Finding the biaxial strain in the (010) plane at which GaInS3 (Cm) reaches a target density

The density of GaInS3 (Cm) depends on the biaxial strain in the (010) plane. Using PET-MAD-S 1.6+D3(BJ) in UPET, we search for the setting that brings it to 4.38 g/cm³, within 0.01 g/cm³. Runs are available at -0.75, 0, +0.75 and +1.5 % and at no other settings.

Starting at 0 %, the value comes out as 4.42 g/cm³. Because the current value is too high and stretching a crystal usually lowers its density, the setting is moved accordingly. The run at +1.5 % gives 4.33 g/cm³. A linear estimate from the last two runs places the target near +0.67 %. We therefore run at +0.75 %, the closest setting available, and obtain 4.38 g/cm³. The result falls within the tolerance, and the search stops after three runs.

A complete list of the runs, given in the order in which they were performed, appears in the table below.

```
strain (%)  density (g/cm³)
0                      4.42
1.5                    4.33
0.75                   4.38
```